### Worked example: finding the pressure at which Sr2ZrPbO6 (Fm-3m) reaches a chosen lattice parameter a

Here is a search problem. For Sr2ZrPbO6 (Fm-3m), at which pressure does the lattice parameter a come to 8.2773 Å within 0.0080 Å? The runs use SCAN in VASP. For this exercise, a calculation can be done at 0, 2.5, 5 and 7.5 GPa, but not in between or beyond these values.

At 5 GPa, the first calculation gives 8.2982 Å. The value so far is too high. Since pressure usually shortens the lattice parameters, the next setting should be 7.5 GPa. It gives 8.2604 Å. Settings 5 GPa and 7.5 GPa sit next to each other and bracket the target of 8.2773 Å, but both results fall outside the tolerance. So there is no setting to report, only the closest one, 7.5 GPa, which gives 8.2604 Å. Interpolating linearly between the two gives an estimate of about 6.4 GPa.